The aim is to find, among 11 crystals of space group R3m, a crystal with an elastic constant C12 of 88.9 GPa, accepted within 5.0 GPa. Each candidate is calculated separately with PET-MAD-S 1.6, using UPET. The following table gives the mean nearest-neighbour distance of the candidates, as obtained in earlier calculations.

\begin{tabular}{lr}
\hline
candidate & mean nearest-neighbour distance (Å) \\
\hline
Si6SnPb & 2.45 \\
AlGa3SbP5 & 2.38 \\
Ga5Sb4As & 2.59 \\
Hg5Te2Se2S & 2.68 \\
TiTa3C3 & 2.17 \\
Al5B2As5P2 & 2.27 \\
ZrTaNb2N4 & 2.20 \\
TaMoC2 & 2.04 \\
TiNbAlC & 2.32 \\
Hg2NF & 2.24 \\
TiNb3WC5 & 2.20 \\
\hline
\end{tabular}

Earlier results for crystals of space group R3m show that those with a larger mean nearest-neighbour distance mostly have a lower elastic constant C12. The next candidate is chosen with this in mind.

The first calculation is for TiNb3WC5. Its elastic constant C12 comes out as 151.0 GPa.

Because the value is too high, the search turns to AlGa3SbP5, which has a larger mean nearest-neighbour distance (2.38 Å). The calculation gives 57.8 GPa.

From the last two points, a straight line predicts a mean nearest-neighbour distance of roughly 2.32 Å. The nearest remaining crystal is TiNbAlC, with 2.32 Å. It yields 65.8 GPa.

To bring the value up, the next candidate should have a smaller mean nearest-neighbour distance. The choice is Hg2NF, at 2.24 Å, which gives 89.1 GPa.

That meets the target of 88.9 GPa within the tolerance, and the search stops after four runs.